Screening crystals of space group Pm for a target longitudinal speed of sound

The task is to find, among 10 crystals of space group Pm, a crystal whose longitudinal speed of sound is 5.49 km/s within 0.20 km/s. We use MACE-MPA-0 in MACE 0.3.16 and calculate one candidate after the other. For each candidate, the volume per atom is known from earlier calculations, as shown in the table.

```
candidate,volume per atom (Å³)
GaInTeS,30.978
Pt5IrSiGe2,15.384
Zn4TeSe2S,24.199
Ni2PdPtGe4,15.262
Pd2PtIrGe4,16.397
Pt4Si3Ge,15.569
AlGaB4N6,7.572
HfSiGeN4,13.251
CoPt5Si2Ge,14.543
Ti2V2CN,11.789
```

We pick candidates with one trend in mind. In earlier results for crystals of space group Pm, a larger volume per atom mostly came with a lower longitudinal speed of sound. For AlGaB4N6, our first candidate, the calculation gives 10.81 km/s. We need a lower result, which points to a larger volume per atom. Zn4TeSe2S, with 24.199 Å³, gives 4.10 km/s. The value is too low, so we choose Pd2PtIrGe4, which has a smaller volume per atom of 16.397 Å³. The calculation gives 4.23 km/s. We need a higher result, which points to a smaller volume per atom. HfSiGeN4, with 13.251 Å³, gives 5.52 km/s. That is close enough to the target of 5.49 km/s, so the search ends with this crystal after four runs.